The task was to set the biaxial strain in the (0001) plane so that Co3NiSi4 (R3) had a volume per atom of 10.70 Å³, within 0.02 Å³. Calculations with PBEsol in VASP 6.6.1 answered it. Runs were possible only at -0.75, 0, +0.75 and +1.5 %.

At 0 %, the first run gave 10.66 Å³. We had a value that was too low. The physics was clear: stretching a crystal usually gives it more volume. So +1.5 % came next. Its result was 10.86 Å³.

The runs at 0 % and +1.5 % bracketed the target. The next run was at +0.75 %, in between. It gave 10.76 Å³. No setting met the tolerance. The target of 10.70 Å³ lay between the results of two neighbouring settings, 0 % and +0.75 %. Of the two, 0 % came closer, with 10.66 Å³. Joining the two results by a straight line gave about +0.30 % for the target.